At which biaxial strain in the (010) plane the volume per atom of Cu8SbAs3 (Amm2) comes to 14.14 Å³, within 0.01 Å³, is settled here by calculations with PET-OMAD-S in UPET 0.3.1. Only the settings -1, -0.5, 0, +0.5 and +1 % were available for the runs.

With 0 % as the first setting, the result is 14.26 Å³. It is known that stretching a crystal usually gives it more volume. With the present value too high, the next run therefore uses −0.5 %, which yields 14.20 Å³. A straight line through the last two runs reaches the target at about −1.00 %. The nearest available setting is −1 %, and it gives 14.14 Å³. Reaching 14.14 Å³ at −1 %, the run meets the target of 14.14 Å³. The search took three runs.

In the table below, the runs described above appear in the order in which they were carried out.

```
strain (%),volume per atom (Å³)
0,14.26
-0.5,14.20
-1,14.14
```